We have 10 crystals that contain aluminium and want the one whose density is 12.501 g/cm³, give or take 0.300 g/cm³. Using SevenNet-l3i5 in SevenNet 0.13.0, we compute the density candidate by candidate. The mean atomic mass is already known for every candidate, as listed below.

| candidate | structure | mean atomic mass (u) |
|---|---|---|
| AlCoNiRe | P4mm | 82.70 |
| Al5InSb2As4 | C222 | 66.08 |
| HfAl2PbO6 | Imm2 | 53.56 |
| Y6AlGaC2 | Fm-3m | 65.42 |
| Sr4Al3GaGe4 | P-6m2 | 65.97 |
| MnAl3Ni4 | Im-3m | 46.33 |
| ScAl4BN6 | P3m1 | 20.64 |
| AlRe2B2 | Cmmm | 84.20 |
| TaAlN2O | C2/m | 50.39 |
| AlB2SbP2 | P3m1 | 38.72 |

For crystals that contain aluminium, earlier results suggest a simple rule: a higher mean atomic mass mostly means a higher density. We follow it here.

We begin with HfAl2PbO6, which gives 8.263 g/cm³.

Below the target, so we choose AlRe2B2, whose mean atomic mass of 84.20 u is higher, and obtain 12.561 g/cm³.

This crystal meets the target, and we stop after two runs.